I looked for the strain along [001] under uniaxial stress at which the transverse strain of CdAl2O4 (spinel) comes to -0.699 %, within 0.070 %, using MACE-MPA-0 in MACE 0.3.16. The available settings for runs are -1.6, -0.8, +0.8 and +1.6 %, and no others.

Starting at +0.8 % gives -0.332 %.

The value so far is too high. Since a crystal that is stretched in one direction usually shrinks across it, the next run was +1.6 %, which gave -0.662 %.

That is within the tolerance of the target, so the search ends here.